This search aims to find which of 11 crystals that contain zinc reaches a formation energy of -0.21 eV/atom, to within 0.04 eV/atom. The calculations use r2SCAN in the unnamed code, one crystal after another.

Earlier calculations already provide the mean nearest-neighbour distance of each candidate, listed in the table below.

```
candidate      structure  mean nearest-neighbour distance (Å)
ZnBeTe2            I-42d                               2.5050
Zn2CdHg3Se3S3       P31m                               2.4584
MgZn2Se3            Pmm2                               2.4753
Mg2ZnCd2Te5          R3m                               2.7606
Zn3Hg2SeS4           R3m                               2.4097
ZnCu2GeTe4           I-4                               2.5796
Zn2SeO             P-4m2                               2.1744
Mg4ZnO5             I4/m                               2.0945
Zn2CdO3             P3m1                               1.9926
Zn5Te2Se3            R3m                               2.4891
Zn2AlAgS2O2         Fmm2                               2.0419
```

Among crystals that contain zinc, the mean nearest-neighbour distance and the formation energy tend to rise together in earlier results, so a larger mean nearest-neighbour distance points to a higher formation energy. This helps decide where to look. The calculation begins with Zn2CdHg3Se3S3 and returns -0.54 eV/atom. Being too low, the result points towards a larger mean nearest-neighbour distance, so ZnCu2GeTe4 is tried next. Its mean nearest-neighbour distance is 2.5796 Å, and it yields -0.23 eV/atom. The result sits close enough to the target to settle the matter, and the search ends with this crystal after two runs.